# Finding the biaxial strain in the (0001) plane that gives Si3Sn (P3m1) the wanted elastic constant C11

Question: which biaxial strain in the (0001) plane brings the elastic constant C11 of Si3Sn (P3m1) to 131.53 GPa, within 0.90 GPa? We use PBEsol calculations in Quantum ESPRESSO to find out. You can run the calculation at -2, -1, 0, +1 and +2 %, but at no other setting.

Run 1 is at 0 %. We get 127.07 GPa. This is too low. One run does not show which way to go. So we make a second run at +2 %. It gives 116.13 GPa. A linear estimate from the last two runs gives about -0.8 %. The nearest setting available is -1 %. There we get 131.46 GPa. That meets the target of 131.53 GPa. No more runs are needed.